# Matching a required band gap within a set of crystals of space group Fm-3m

Using GPAW at the HSE06@PBE level, I search 10 crystals of space group Fm-3m for a band gap of 1.85 eV, with a tolerance of 0.20 eV, calculating one candidate at a time. The geometries come from an earlier relaxation with r2SCAN, not from the method used for the properties. The mean atomic mass is already known for every candidate and is listed below.

<table>
<tr><th>candidate</th><th>mean atomic mass (u)</th></tr>
<tr><td>Cs2TeI6</td><td>128.31</td></tr>
<tr><td>NaSbF6</td><td>32.34</td></tr>
<tr><td>K2CaMgF6</td><td>25.66</td></tr>
<tr><td>Cs2ZrI6</td><td>124.27</td></tr>
<tr><td>Cs2ZrF6</td><td>52.34</td></tr>
<tr><td>Cs2ZrBr6</td><td>92.94</td></tr>
<tr><td>Sr2AlSbO6</td><td>42.00</td></tr>
<tr><td>Cs2ZrCl6</td><td>63.30</td></tr>
<tr><td>Ca2ZrSnO6</td><td>38.61</td></tr>
<tr><td>LuYCl6</td><td>59.57</td></tr>
</table>

I guide the selection by a trend seen in earlier results for crystals of space group Fm-3m: a higher mean atomic mass mostly comes with a smaller band gap.

NaSbF6 is calculated first and gives 7.71 eV. Too high. A crystal with a higher mean atomic mass comes next, namely Cs2ZrI6 at 124.27 u, which gives 3.01 eV. With the result above the target, I move to Cs2TeI6, whose mean atomic mass of 128.31 u is higher. The calculation gives 1.94 eV. This crystal matches the target of 1.85 eV within the tolerance, so it is the one I was looking for. The search took three runs.